The aim is to find which of 10 crystals of three elements has a longitudinal speed of sound of 8.056 km/s, within 0.200 km/s. The longitudinal speed of sound is calculated for one candidate at a time with LDA in VASP 6.6.1.

From earlier calculations, the mean nearest-neighbour distance of each candidate is known. The values are given in the following table.

| candidate | structure | mean nearest-neighbour distance (Å) |
|---|---|---|
| AlInO3 | R3c | 1.9200 |
| LuYO3 | P3m1 | 2.2062 |
| Sb4Te5Se | C2/m | 2.9911 |
| Al2PN | P3m1 | 2.0132 |
| K4SeS | P4/mmm | 3.1552 |
| Mg4Te3Se | P-43m | 2.6481 |
| YScN2 | P4/mmm | 2.3198 |
| Al3Sb2As | I-4m2 | 2.5645 |
| Al3Ga2As5 | R3m | 2.4362 |
| GaAlSb2 | P-4m2 | 2.6358 |

Earlier results for crystals of three elements show that those with a larger mean nearest-neighbour distance mostly have a lower longitudinal speed of sound. This was used to guide the choice.

The search begins with K4SeS, which gives 3.956 km/s.

Since the value is too low, the next candidate should have a smaller mean nearest-neighbour distance. YScN2 (2.3198 Å) is chosen and gives 8.593 km/s.

A straight line through the last two results puts the target at a mean nearest-neighbour distance of about 2.4165 Å. Of the candidates left, Al3Ga2As5 comes nearest, with 2.4362 Å, and it gives 5.460 km/s.

Based on the results and the rule used to guide the search, the crystal sought should have a mean nearest-neighbour distance between 2.3198 Å and 2.4362 Å. None of the remaining candidates falls within these limits, so the search was stopped. The nearest value came from YScN2 (8.593 km/s).